To see where the volume per atom of CuPd2Sn (Pmmm) comes to 13.324 Å³ within 0.100 Å³, I varied the share of Pd replaced by Ni and calculated each case with MACE-MPA-0 in MACE 0.3.16. Runs are possible only at 0, 25, 62.5, 87.5 and 100 %.

I started at 62.5 % and got 14.311 Å³. That is too high, and from one run I couldn't tell which way to go, so I tried 25 % next. It gave 15.277 Å³. This made things worse, so I went the other way, to 87.5 %, and found 13.664 Å³. Still not far enough, so I pushed on to 100 %, which gave 13.343 Å³. That falls within the tolerance, so I did not need further runs. It took four runs in all.